### Finding the strain along [0001] under uniaxial stress at which TiZnO3 (R-3) reaches a target birefringence

Here the strain along [0001] under uniaxial stress is varied until the birefringence of TiZnO3 (R-3) comes to -0.218, allowing 0.001 either way. Each run is an r2SCAN+D3(BJ)-ATM calculation in the unnamed plane-wave code. Only the following settings can be run: 0, +0.75, +1.5 and +2.25 %.

The first run, at 0 %, gives -0.226. The first run used a setting at one end of the range, and its value came out too low. That leaves only the settings on one side, so the next run uses +0.75 %. It gives -0.218. That falls within the tolerance around the target, which ends the search.